## Locating the strain along [100] under uniaxial stress at which Sc2InN3 (Immm) attains a given volume per atom

The aim here is to find the strain along [100] under uniaxial stress for which Sc2InN3 (Immm) has a volume per atom of 11.154 Å³, within 0.010 Å³, using LDA calculations in CP2K. Runs are limited to -3.6, -2.4, -1.2 and 0 %, and no intermediate settings are available.

A first calculation is made at -2.4 % and gives 11.236 Å³. So far the value is too high. It is known that stretching a crystal usually gives it more volume. The search therefore moves to -3.6 %, which gives 11.160 Å³. The result is within the tolerance of the target value, so no further runs are needed.